Steering the band gap of GaN (wurtzite) with the strain along [0001] under uniaxial stress

Which strain along [0001] under uniaxial stress puts the band gap of GaN (wurtzite) at 1.95 eV, allowing 0.01 eV either way? Runs with PBE in Elk 10.4.9 provide the answer. The crystal structures were relaxed beforehand with PBEsol. Runs were possible at a fixed set of values, namely 0, +0.8, +1.6 and +2.4 %.

A first run at +1.6 % returns 1.81 eV. The result lies below the target. A second run, at +2.4 %, is needed to find the direction. It yields 1.74 eV. A linear estimate from the last two runs puts the target near 0.00 %. We run at 0 %, the nearest setting. The result is 1.95 eV. This result is close enough to the target of 1.95 eV. The search is over after three runs.